One by one, 11 indium vacancies are calculated with MACE-MPA-0 in MACE 0.3.16, with the goal of finding a defect formation energy of 2.6 eV within 0.1 eV. For each candidate, the table below lists the outward shift of the neighbours obtained in earlier calculations.

| candidate | crystal structure | defect | mean outward shift of neighbours (Å) |
|---|---|---|---|
| GaInSbAs | Pm | In vacancy (site 2 of 3), cell of 23 atoms | -0.281 |
| InPS4 | I-4 | In vacancy, cell of 29 atoms | 0.433 |
| In3AsP2 | P3m1 | In vacancy (next to 4 P), cell of 23 atoms | -0.171 |
| InAlN2 | Cm | In vacancy (site 1 of 3), cell of 35 atoms | 0.138 |
| AlGaIn2N4 | I-4 | In vacancy (site 1 of 2), +1.5% biaxial strain in the (001) plane, cell of 31 atoms | 0.112 |
| GaIn3As4 | P-43m | In vacancy, cell of 31 atoms | -0.295 |
| AlGaIn2O6 | P-6m2 | In vacancy, cell of 29 atoms | 0.234 |
| GaInCu2S4 | I-4 | In vacancy, cell of 31 atoms | -0.108 |
| ScInN2 | P3m1 | In vacancy, −2% biaxial strain in the (0001) plane, cell of 35 atoms | 0.157 |
| InCuAu2 | P4/mmm | In vacancy, +1% biaxial strain in the (001) plane, cell of 31 atoms | -0.110 |
| Sc3InO | Pm-3m | In vacancy, cell of 34 atoms | 0.019 |

The choice of candidates is guided by earlier results for indium vacancies, in which a larger outward shift of the neighbours usually came with a higher defect formation energy.

The search starts with the In vacancy in InAlN2, whose defect formation energy is found to be 4.8 eV.

This is too high, so a crystal with a smaller outward shift of the neighbours is chosen next: the In vacancy in GaInCu2S4, with an outward shift of the neighbours of -0.108 Å. It gives 2.4 eV.

As the value is too low, the next candidate should have a larger outward shift of the neighbours. For the In vacancy in Sc3InO, with 0.019 Å, the calculation gives 3.3 eV.

The search can be summarised briefly. Its guiding rule and the values found so far indicate an outward shift of the neighbours between -0.108 Å and 0.019 Å for the wanted crystal. No candidate left to try has a value in that window, and so the search concludes without a result. Across the three runs, the value nearest the mark was 2.4 eV, obtained for the In vacancy in GaInCu2S4.